Question: which of 10 silver-doped crystals has a substitution energy of 1.9 eV, within 0.2 eV? The substitution energy is calculated one candidate at a time with r2SCAN in VASP. The candidates and their distances to the site's neighbours, as found in earlier calculations, are as follows.

| candidate | crystal structure | defect | mean distance to neighbours (Å) |
|---|---|---|---|
| CaMgF4 | P4/mmm | Ag-doped, cell of 24 atoms | 2.3146 |
| Mg4ZnO5 | R-3m | Ag-doped, cell of 40 atoms | 2.2473 |
| NiCu | P4/mmm | Ag-doped, cell of 32 atoms | 2.5746 |
| GaCd2CuS4 | I-42m | Ag-doped, cell of 40 atoms | 2.5512 |
| MoN | P6_3mc | Ag-doped, cell of 32 atoms | 2.3223 |
| TiSnO3 | P4mm | Ag-doped, cell of 30 atoms | 2.5660 |
| AuPt3 | Cmmm | Ag-doped, cell of 32 atoms | 2.8096 |
| MgZn2CdS4 | P3m1 | Ag-doped, cell of 32 atoms | 2.4747 |
| Al2CdSnO6 | P-3m1 | Ag-doped, cell of 40 atoms | 2.2447 |
| Al5Cu | P-3m1 | Ag-doped, cell of 24 atoms | 2.7474 |

For silver-doped crystals, earlier results link distance to the site's neighbours and substitution energy: where the distance to the site's neighbours is larger, the substitution energy is mostly lower. This sets the order of the search.

1. Run 1, Ag-doped Mg4ZnO5: 4.1 eV.
2. The result is too high. Moving to a larger distance to the site's neighbours, Ag-doped MgZn2CdS4 at 2.4747 Å gives 2.0 eV.

That is within the tolerance around the target of 1.9 eV, so this crystal is the answer. The search took two runs.